We wish to know the biaxial strain in the (001) plane at which the volume per atom of K2WCl6 (Fm-3m) comes to 25.703 Å³, give or take 0.020 Å³. Calculations with r2SCAN, carried out in VASP 6.6.1, will settle the question. Runs are available at -1, -0.5, 0, +0.5 and +1 % only, so the answer must be sought among these settings.

The opening run is made at 0 %, and it returns 25.923 Å³. As the current value is too high and stretching a crystal usually gives it more volume, the search moves to -0.5 %. This gives 25.825 Å³. A straight line through the last two runs reaches the target at about -1.12 %. The nearest available setting is -1 %, which gives 25.704 Å³. This meets the target of 25.703 Å³ within the tolerance, and the search ends after three runs.